# On the biaxial strain in the (001) plane required for a given volume per atom of KTaO3 (cubic perovskite)

Calculations with PBEsol, performed in GPAW 26.7.0, are used to determine the biaxial strain in the (001) plane at which KTaO3 (cubic perovskite) attains a volume per atom of 12.2 Å³, to within 0.1 Å³. The set of settings at which calculations were possible is limited to -2.4, -1.2, 0, +1.2 and +2.4 %.

The first calculation, at 0 %, gives 12.7 Å³.

Given that the present result is too high, and given that stretching a crystal usually gives it more volume, the appropriate next setting is -1.2 %. It gives 12.5 Å³.

A linear estimate from the last two runs places the target near -3.0 %. The closest setting that can be used is -2.4 %, and there the value is 12.2 Å³.

This lies within the tolerance around the target of 12.2 Å³, and the search ends after three runs.

The runs described above are collected in the following table, in the order in which they were carried out.

```
strain (%)  volume per atom (Å³)
0                           12.7
-1.2                        12.5
-2.4                        12.2
```